**Finding the thickness of a hydrogen-capped film with (10-11) faces that sets the band gap of C (R-3)**

We look for the thickness of a hydrogen-capped film with (10-11) faces at which C (R-3) has a band gap of 4.3 eV. A deviation of up to 0.1 eV is accepted. Each run is a PBE calculation with SIESTA. Before these calculations, all structures had been relaxed with r2SCAN. Only the settings 3.9, 7.1, 10.2 and 13.4 Å are available for runs.

Starting point: 13.4 Å. This gives 3.6 eV.

The opening run used one end of the settings. Its value is below what we want. Only the settings on one side can help now. With 7.1 Å, the result is 3.9 eV.

The direction was right, but the step was too small. The next run is at 3.9 Å, and it gives 4.3 eV.

That is within the tolerance of the target. The search ends here.